The task is to pick, from 11 crystals that contain rubidium, a crystal whose formation energy is 2.00 eV/atom, give or take 0.10 eV/atom. Each candidate is calculated in turn with PW91, using SIESTA.

The following table gives the mean atomic mass of each candidate. These values are known before the search begins.

```
candidate,structure,mean atomic mass (u)
RbAgCl2,P-3m1,66.1
CsRbZrF6,P3m1,47.1
Rb2ZrF6,P-3m1,41.8
Rb2K2Se3S3,Cm,58.2
RbW3,Fm-3m,159.2
Rb2Ti2Au2PN3,Fmm2,73.4
RbLaCuO3,Imm2,56.0
Rb2Ti2Cu2PN3,Fmm2,46.7
Rb2SnF6,P-3m1,44.8
Rb4AgCl5,Immm,62.7
Cs2Rb2Se3S3,Cm,77.0
```

Among crystals that contain rubidium, a higher mean atomic mass mostly goes together with a higher formation energy, as earlier results show. This gives us a useful hint for choosing the next candidate. The first candidate is Rb2Ti2Au2PN3. Its formation energy comes out as -0.57 eV/atom. Too low. So the next pick has a higher mean atomic mass. RbW3, with 159.2 u, gives 1.98 eV/atom. That is within the tolerance, which means we have found the crystal we wanted.